For Zr2HfCN2 (C2/m), runs with PBEsol in Quantum ESPRESSO 7.5 search for the biaxial strain in the (001) plane that brings the volume per atom to 11.896 Å³, within 0.010 Å³. Runs are possible only at -0.5, 0, +0.5 and +1 %.

First run: 0 %, giving 11.970 Å³. The value so far is too high. Since stretching a crystal usually gives it more volume, the next run moves to -0.5 %, which gives 11.891 Å³. After two runs, -0.5 % gives 11.891 Å³, which meets the target of 11.896 Å³. By interpolation, the setting for exactly 11.896 Å³ is roughly -0.468 %.